Determination of the share of Cd replaced by Zn at which CdTe (zinc blende) attains a prescribed lattice parameter a

The following question is considered: at which share of Cd replaced by Zn is a lattice parameter a of 6.17 Å obtained for CdTe (zinc blende), within 0.02 Å? It is answered by calculations with PBEsol in Quantum ESPRESSO. The settings open to calculation are restricted to 0, 25, 50, 75 and 100 %.

The search is begun at 50 %, where 6.28 Å is obtained.

The result lies above the target, and one run does not indicate the direction of change. A second run is therefore made at 0 %, giving 6.50 Å.

A linear estimate from the last two runs places the target at about 75 %. The run is therefore made at 75 %, the nearest available setting, and yields 6.18 Å.

With this result the target of 6.17 Å is reached within the tolerance, and the search is ended.